Candidates: 13 crystals that contain silver. Wanted: an effective electron mass of 0.064 mₑ, tolerance 0.010 mₑ. The effective electron mass is computed candidate by candidate with LDA in SIESTA. The input structures had been relaxed with r2SCAN first. Table of band gaps, one per candidate, from earlier calculations:

| candidate | band gap (eV) |
|---|---|
| TaNbAg2O6 (R-3) | 1.40 |
| Al4AgAu3O8 (Imm2) | 0.72 |
| KScAg4O4 (I-4m2) | 1.05 |
| NaIn2AgSe4 (Pc) | 0.40 |
| ZnAg2SnS4 (Pmn2_1) | 0.36 |
| CsRbAgSbCl6 (F-43m) | 1.17 |
| Ag3PS4 (Pmn2_1) | 1.13 |
| Mg2Ag4GeSnSe8 (C2) | 0.32 |
| MgAg2GeSe4 (I-4) | 0.44 |
| CsRbAgBiCl6 (F-43m) | 1.63 |
| NaIn2AgSe4 (I-4) | 0.57 |
| CsRbAgAsCl6 (F-43m) | 1.06 |
| AgAu3Bi4O8 (Imm2) | 1.06 |

Guide for this search: among crystals that contain silver, those with a larger band gap mostly have a larger effective electron mass. This comes from earlier results.

First: KScAg4O4. Result: 0.327 mₑ. The result is above the target. ZnAg2SnS4 has a smaller band gap (0.36 eV) and is tried next. It gives 0.095 mₑ. Too high. So the next pick has a smaller band gap. Mg2Ag4GeSnSe8, with 0.32 eV, gives 0.063 mₑ. This is the crystal that was looked for. The search ends here.